Question: which pressure brings the density of TiH2 (fluorite) to 3.821 g/cm³, within 0.006 g/cm³? Method: BLYP in Quantum ESPRESSO 7.5. No setting other than 0, 1.5, 3 and 4.5 GPa is open for a run.

First run: 3.699 g/cm³ at 0 GPa. So far the result is too low. Since pressure raises the density, the search moves to 3 GPa. The value there is 3.783 g/cm³. The last two points, joined by a straight line, meet the target at about 4.4 GPa. The closest setting on offer is 4.5 GPa. There the value is 3.822 g/cm³. That is within the allowed distance from 3.821 g/cm³. The search is complete.